Determining the strain along [0001] under uniaxial stress needed for a given transverse strain of CdTe (wurtzite)

Our question concerns CdTe (wurtzite): for which strain along [0001] under uniaxial stress is its transverse strain equal to 0.302 %, within a tolerance of 0.030 %? We answer it by calculation, using the unnamed plane-wave code with r2SCAN. The calculations can be carried out only at the following settings: -1, -0.5, +0.5 and +1 %.

We begin at +0.5 % and obtain -0.144 %.

Our result is too low, and we use what is known to decide the next step. As a crystal that is stretched in one direction usually shrinks across it, the appropriate setting is -1 %. With it we obtain 0.292 %.

This lies within the tolerance, and we stop the search at this point.